This study searches for the biaxial strain in the (0001) plane that brings the density of WMoSe3S (P3m1) to 8.05 g/cm³, to within 0.03 g/cm³, using PBE+D3(BJ) calculations in VASP. Runs can be performed at -2, -1, 0, +1 and +2 %, and at no settings in between.

At 0 %, the first calculation gives a value of 7.93 g/cm³.

At this point the result is too low. It is known that stretching a crystal usually lowers its density. This points the search toward -2 %, where the value is 8.19 g/cm³.

According to a straight line through the previous two runs, the target lies at about -0.9 %. At -1 %, the setting closest to this, the calculation gives 8.06 g/cm³.

This is within the tolerance of the target, so the search ends here.